**Band gap across crystals that contain arsenic and the search for a target value**

Which of these 9 crystals that contain arsenic has a band gap of 1.0 eV, within 0.1 eV? To find out, I calculate the band gap for one candidate at a time with HSE06 in VASP 6.6.1. The structures used here come from an earlier relaxation with PBE, not with the method used for these values. We already know the mean atomic mass of all the candidates. They are listed here:

```
candidate,structure,mean atomic mass (u)
AlGa2InAs4,P-42m,72.62
Cd2AsCl,P3m1,83.80
Al4SbAsP2,Amm2,45.82
LaScAs2O8,I-4m2,38.48
Ga5As4P,I-4m2,67.93
Ga4Sb3As,P-4m2,89.89
In3AsP2,P3m1,80.22
Mg3SbAs,C2/m,53.92
Al3Sb2As,I-4m2,66.56
```

What helps here is that, for crystals that contain arsenic, earlier results show a higher mean atomic mass mostly going with a smaller band gap. I picked candidates on that basis.

First came Ga5As4P. Its band gap came out at 1.3 eV.

That is too high, so the next candidate has a higher mean atomic mass: AlGa2InAs4, with 72.62 u. It gave 1.1 eV.

With 1.1 eV, AlGa2InAs4 meets the target of 1.0 eV. In all, this took two runs.